This search concerns TiSnPb2O6 (Pmm2): which pressure brings its volume per atom to 12.93 Å³, within 0.04 Å³? Each run is a calculation with PBEsol in SIESTA. The available settings are limited to 0, 2, 4, 6 and 8 GPa, and no runs can be made at other values.

The first run, at 8 GPa, gives 12.59 Å³.
The value obtained is too low. Physically, pressure lowers the volume per atom. The search accordingly proceeds to 4 GPa, with a result of 12.93 Å³.
The result lies within the tolerance of the target value, so the search is complete after two runs.